### A wanted electron affinity among sheets that contain sulfur

Which of 16 sheets that contain sulfur has an electron affinity of 3.89 eV, within 0.10 eV? The electron affinity is calculated with LAK in VASP, one candidate at a time. The crystal structures were relaxed beforehand with PBEsol, a different method from the one used for these values. For each candidate, the band gap is already available from earlier work. The table lists them.

| candidate | band gap (eV) |
|---|---|
| HfS2 | 1.817 |
| PbS | 1.596 |
| ZrTiSn2S8 | 1.393 |
| HfSnS4 | 1.001 |
| Bi4Sb2S9 | 1.307 |
| HfSn3S8 | 1.653 |
| HfSeS | 1.236 |
| SnPHS3 | 2.479 |
| HgPSeS2 | 2.306 |
| GeSnS4 | 1.592 |
| Zr2Sn2Se5S3 | 0.371 |
| GeSnSe2S2 | 0.924 |
| WMo3S8 | 1.967 |
| Pb2SO | 1.467 |
| PtSnTeSeS2 | 0.580 |
| NbHgSeS2 | 1.784 |

In previous results for sheets that contain sulfur, the electron affinity is mostly smaller when the band gap is larger. That trend guides which candidate to try.

We start with PtSnTeSeS2. Its electron affinity comes out as 4.54 eV. That is above the target, so the next candidate has a larger band gap: GeSnSe2S2, at 0.924 eV. It gives 5.44 eV. GeSnSe2S2 does not follow the rule of thumb: its result is further from the target. Other factors besides band gap play a part, so we go on. Since the value lies above the target, we take NbHgSeS2, whose band gap is larger at 1.784 eV. Its result is 4.50 eV. A linear estimate through the last two points gives a band gap of about 2.342 eV. The remaining crystal closest to that is HgPSeS2, at 2.306 eV. It comes out at 3.96 eV. This crystal is the one that was looked for, so the search stops here.